We search 15 crystals of space group R3m that contain selenium for a crystal whose density is 3.425 g/cm³ to within 0.100 g/cm³. Each candidate is calculated separately with r2SCAN, using VASP. The mean atomic mass of each candidate is already known and is listed below.

| candidate | mean atomic mass (u) |
|---|---|
| Zn2SeS | 60.4 |
| HfSeS | 96.5 |
| Zn2Cd2SeS3 | 66.3 |
| ZnHg2PbSe4 | 123.7 |
| Cd5SeS4 | 76.9 |
| Mg2TeSe | 63.8 |
| LiAlSe2 | 48.0 |
| Mg8Se5S3 | 42.8 |
| CdHg3Se4 | 128.8 |
| MgCdSe2 | 73.7 |
| Zn4CdSe2S3 | 62.8 |
| Mg3Pb5SeS7 | 88.3 |
| MgZn3CdSe5 | 72.8 |
| Zn5Se2S3 | 58.1 |
| Zn3CdSe3S | 72.2 |

Earlier results for crystals of space group R3m that contain selenium show that those with a higher mean atomic mass mostly have a higher density, and we use this to guide the choice.

1. Starting with Zn3CdSe3S, we obtain 5.141 g/cm³.
2. This is too high, so we move to a crystal with a lower mean atomic mass: Mg8Se5S3, with 42.8 u. It gives 2.870 g/cm³.
3. From a straight line through the two most recent results, the target corresponds to a mean atomic mass of about 50.0 u. The closest remaining crystal is LiAlSe2 (48.0 u), with a result of 3.457 g/cm³.

This crystal meets the target within the tolerance, and no further candidates need to be checked.